For Kr (fcc), the refractive index at 589 nm should reach 1.630, within 0.010. The task is to find the pressure at which this happens. Each run is an r2SCAN calculation in VASP 6.6.1. The atomic positions and cells were relaxed with HSE06+D3 beforehand. The calculations can only be done at 0, 2, 4, 6 and 8 GPa.

The first run, at 0 GPa, gives 1.378. The first result, taken at the outermost setting, was under the target. The search can only move one way from there, so 4 GPa followed, giving 1.581.

The last step went the right way but not far enough. The next run is therefore at 6 GPa, further on. It gives 1.623. This value is close enough to 1.630. No further runs are needed.